# The Sommerfeld coefficient of crystals of the Cu3Au type: locating a target value

Calculations with PBEsol+DMFT in w2dynamics 1.1.5 on the bands of Quantum ESPRESSO 7.5 are used to search 14 crystals of the Cu3Au type for one with a Sommerfeld coefficient of 2.04 mJ/(K²·mol of atoms), within 0.40 mJ/(K²·mol of atoms). Only one candidate is calculated at a time. The crystal structures had been relaxed with PBEsol before these calculations were made. DMFT describes the paramagnet at 600 K.

For each candidate, the quasiparticle mass enhancement has been calculated previously. These values are collected in the table.

```
candidate  mass enhancement
TiCo3                   1.6
Co3Pt                   2.4
Ni3Ge                   1.6
Ni3Pt                   2.0
TiFe3                   2.2
CrRh3                   2.4
Fe3Sn                   4.7
AlCo3                   2.0
Fe3Mo                   1.8
Mn3Pt                   3.1
ZnNi3                   2.0
TaFe3                   2.1
MnIr3                   2.4
Co3Rh                   2.1
```

Among crystals of the Cu3Au type, a larger quasiparticle mass enhancement has mostly been found to go with a larger Sommerfeld coefficient. The choice of candidates is guided accordingly. TiFe3 is calculated first. The result is 12.47 mJ/(K²·mol of atoms). As the result is too high, Ni3Ge is taken next, its quasiparticle mass enhancement of 1.6 being smaller. The calculation gives 1.95 mJ/(K²·mol of atoms). The crystal sought has thus been found, after two runs.